Which volume per atom gives Fe (Pm-3m) the right pressure

So, for Fe (Pm-3m): which volume per atom brings its pressure to 5.2 GPa, to within 2.0 GPa? We'll work it out with RPBE, using the unnamed code. We can only run it at 11.019, 11.498, 11.978 and 13.415 Å³, so those are the settings to pick from.

At 11.498 Å³, the result is 8.5 GPa. We know that a smaller volume means a higher pressure. With the current value too high, the sensible next step is 11.978 Å³, and that gives 0.0 GPa. Neither 11.498 Å³ nor 11.978 Å³ gets within the tolerance of the target, even though 5.2 GPa falls between their results and there is no setting in between. Of the two, 11.498 Å³ comes closest, at 8.5 GPa. Drawing a line between them, we'd expect to reach the target near 11.68 Å³.